### Search among crystals of four elements for a specified value of the minimum direct gap

The task is to identify which of 12 crystals of four elements has a minimum direct gap of 1.48 eV within 0.10 eV. Candidates are calculated one after another with PBEsol, using Quantum ESPRESSO.

Earlier calculations provide the formation energy of every candidate, as summarised in the table below.

| candidate | formation energy (eV/atom) |
|---|---|
| ZrSi2GeO8 (P3m1) | -2.542 |
| SrZrAl2O6 (R32) | -3.108 |
| YScIn2N4 (P3m1) | -0.875 |
| AlGa4As4P (I-4m2) | -0.347 |
| Sc3AlBN5 (Cm) | -1.421 |
| LaTi2TaO8 (I-4m2) | -3.043 |
| SrCaHf2O6 (P4mm) | -3.401 |
| Na2ZnGeO4 (C222_1) | -1.746 |
| Zn2SiGeN4 (P2_1) | -0.622 |
| AlInB2N4 (R3m) | -0.488 |
| Rb4TiPtH12 (P-3m1) | -0.212 |
| SrSnPCl (R3m) | -1.216 |

Candidates were chosen with reference to earlier results for crystals of four elements, which show that a higher formation energy mostly goes with a smaller minimum direct gap.

Starting with YScIn2N4, a value of 0.81 eV is obtained. This result is too low, so a crystal with a lower formation energy is taken next: Sc3AlBN5, with a formation energy of -1.421 eV/atom. It gives 1.12 eV. A straight line through the last two results places the target at a formation energy of about -2.055 eV/atom. Of the remaining candidates, Na2ZnGeO4 (-1.746 eV/atom) comes closest and gives 2.74 eV. No further candidate was identified. On the basis of the calculated values and the rule applied throughout the search, a formation energy between -1.746 eV/atom and -1.421 eV/atom would be required, and no untried crystal lies in this range. The closest value obtained was 1.12 eV, for Sc3AlBN5.